The question is which biaxial strain in the (001) plane brings the in-plane stress of Be2Cd3Se4S (I-4m2) to 2.0 GPa within 0.2 GPa. It is answered by runs with PET-OMat-S+D3(BJ) in UPET. Results can be obtained at -3, -1.5, +1.5 and +3 % only.

At -1.5 %, the first calculation gives -1.1 GPa.

So far the value is too low. It is known that more stretching needs more tensile stress. This points to +1.5 % as the next setting. The result is 1.0 GPa.

The linear estimate from the last two runs is about +2.9 %. The next run uses the nearest available setting, +3 %, and gives 1.9 GPa.

This lies within the tolerance. The search ends after three runs.

All runs are listed below in the order they were made.

```
strain (%)  in-plane stress (GPa)
-1.5                         -1.1
1.5                           1.0
3                             1.9
```